The aim here is a maximum zone-centre vibration frequency of 919.75 cm⁻¹ for BaO2 (I4/mmm), accurate to 0.80 cm⁻¹, and the setting to vary is the share of Ba replaced by Sr. All runs use PBEsol in the unnamed plane-wave code. The calculations are limited to a fixed set of settings, namely 0, 25, 50, 75 and 100 %, and no values in between are available.

The first run, at 25 %, gives 922.20 cm⁻¹. That is too high, and from one run we cannot tell which way to go. So we try 75 % as well, which gives 934.50 cm⁻¹.

We moved further from the target with that step. At 0 %, on the opposite side, the result is 918.24 cm⁻¹. No setting delivers a result within the tolerance. The target of 919.75 cm⁻¹ is bracketed by the adjacent settings 0 % and 25 %, but neither one is close enough. We therefore report 0 %, with 918.24 cm⁻¹, as the nearest, and note that a linear estimate puts the target at about 10 %.